This search looks for the strain along [1-100] under uniaxial stress that brings the minimum direct gap of AlGa5As5P (P3m1) to 0.450 eV within 0.006 eV, using VASP with PBE. You can choose from 0, +0.5, +1 and +1.5 %. Other settings cannot be run.

The first run, at +1.5 %, gives 0.376 eV.
With the first run at the end of the range already too low, every remaining candidate lies on one side. The workflow picks +1 % and obtains 0.414 eV.
From the last two runs, a linear estimate lands at about +0.53 %. The closest setting we have is +0.5 %. There the value is 0.452 eV.
The result falls within the tolerance, which completes the search.